Searching crystals that contain rhodium for a given density

I look for a density of 3.85 g/cm³, within 0.50 g/cm³, among 12 crystals that contain rhodium. The calculations are done with PBE in the unnamed plane-wave code, one crystal at a time.

Each candidate comes with a known mean atomic mass, given in this table.

```
candidate  structure  mean atomic mass (u)
Rh3Ir2         P-3m1                 138.6
AgRhI6         Fm-3m                 121.5
Rh5Ir         P4/mmm                 117.8
Rh2H7         P6/mmm                  23.7
RhGe2         P6/mmm                  82.7
LiRh2          P-3m1                  70.9
Rh2C            R-3m                  72.6
NaRh2         P6/mmm                  76.3
KNa2Rh        P4/mmm                  47.0
TlRh2       fluorite                 136.7
BeRh2       I4_1/amd                  71.6
RhIr2          P-3m1                 162.5
```

Earlier results tell me that, for crystals that contain rhodium, the density mostly follows the mean atomic mass. This guides which candidate I try next.

1. I start with LiRh2, whose density comes out at 8.46 g/cm³.
2. The result is too high. The next candidate should have a lower mean atomic mass, so I take Rh2H7, with 23.7 u, and obtain 3.77 g/cm³.

This is close enough to the target of 3.85 g/cm³, so I stop here with this crystal after two runs.